**Finding the biaxial strain in the (001) plane at which Al5AgSe8 (F-43m) reaches a target mean nearest-neighbour distance**

We sought the biaxial strain in the (001) plane at which the mean nearest-neighbour distance of Al5AgSe8 (F-43m) reaches 2.4778 Å, within 0.0020 Å, using PBE calculations in VASP. Within this study, runs can be made at -4.5, -3, -1.5 and 0 % and at no other setting.

Our initial setting of 0 % gives 2.5070 Å. At this stage the result was too high. It is known that stretching a crystal usually moves its atoms apart, so -3 % was chosen next, giving 2.4765 Å. No further settings were tried, as this value falls within the tolerance. The search thus required two runs. By interpolation between the calculated points, 2.4778 Å is attained at about -2.87 %.